Target: a mean nearest-neighbour distance of 2.4995 Å (tolerance 0.0009 Å) for Mo4Se7S (Cm), adjusted through the biaxial strain in the (100) plane. Method: PET-MAD-S 1.6+D3(BJ), UPET. The computed settings are restricted to 0, +0.8, +1.6 and +2.4 %.

The first run, at 0 %, gives 2.4944 Å. Because stretching a crystal usually moves its atoms apart and the present value is too low, setting +0.8 % was taken next. It gave 2.4999 Å. The result agrees with the target of 2.4995 Å within the tolerance, so no further runs were made. An interpolation between the runs gives about +0.742 % as the setting for exactly 2.4995 Å.